# Which of the crystals that contain oxygen reaches the wanted mean nearest-neighbour distance

We search 12 crystals that contain oxygen for a mean nearest-neighbour distance of 2.1989 Å within 0.0200 Å, running PBE in SIESTA 5.4.2 for one candidate after another.

For all candidates, the mean atomic mass is known in advance:

| candidate | structure | mean atomic mass (u) |
|---|---|---|
| Hf2Ti4SiGeO16 | I222 | 37.71 |
| Sc2CdO4 | spinel | 38.05 |
| MgO | wurtzite | 20.15 |
| LiMnPO4 | R-3 | 22.41 |
| NaPbO2 | P4/mmm | 65.55 |
| HfSiO4 | Cmmm | 45.10 |
| SiO2 | P6_322 | 20.03 |
| Nb2O5 | Pmmn | 37.97 |
| Ba2FeSnO6 | P4/mmm | 54.52 |
| Cd2AgBiO4 | Pmc2_1 | 75.71 |
| SrSnO3 | P4/mbm | 50.87 |
| Hf3SnO8 | C2/m | 65.18 |

Previous results for crystals that contain oxygen show mean atomic mass and mean nearest-neighbour distance rising together in most cases, with a higher mean atomic mass usually paired with a larger mean nearest-neighbour distance. This guides the selection.

The search begins with LiMnPO4, whose mean nearest-neighbour distance is 1.6804 Å. Too low. The next candidate, Hf3SnO8, has a higher mean atomic mass of 65.18 u and gives 2.1001 Å. From a linear estimate, the target lies at a mean atomic mass of about 75.25 u. Among the candidates left, Cd2AgBiO4 is closest with 75.71 u, giving 2.2034 Å. With this result, the sought crystal is found and the search is complete.